Sought: the share of Ge replaced by P at which the lattice parameter a of Ge3Sn (R3m) reaches 4.182 Å, within 0.002 Å. This is answered by calculations with PBEsol in VASP. Runs can be performed at the following settings only: 0, 4.76, 8.33 and 16.67 %.

First, 16.67 % is tried, giving 4.216 Å. An extreme setting was used first and produced a result above the target. Only one side of the range is left to search. 8.33 % gave 4.187 Å. The step went the right way and fell short, so 4.76 % is tried next. It gives 4.181 Å. This result lies within the tolerance, so no further runs are needed. Total: three runs. By interpolation, the exact target of 4.182 Å corresponds to about 5.36 %.